Finding the right share of Ti replaced by Sn for a target lattice parameter a of TiO2 (I4_1/amd)

The question here: at what share of Ti replaced by Sn does the lattice parameter a of TiO2 (I4_1/amd) reach 3.9858 Å, within 0.0100 Å? We answer it with SCAN+rVV10 calculations in VASP 6.6.1. Only the settings 0, 25, 50, 75 and 100 % can actually be computed here.

The first run, at 0 %, gives 3.7826 Å. We started at the edge of the range and landed too low. From here the search can only go one way, so we try 50 %. This gives 3.8516 Å.

The direction was right, but we are not there yet. At 75 %, further on, we get 3.9224 Å. A straight line through the last two runs reaches the target at about 97 %. The nearest available setting is 100 %, and it gives 3.9924 Å. This is within the tolerance, and no further runs are needed.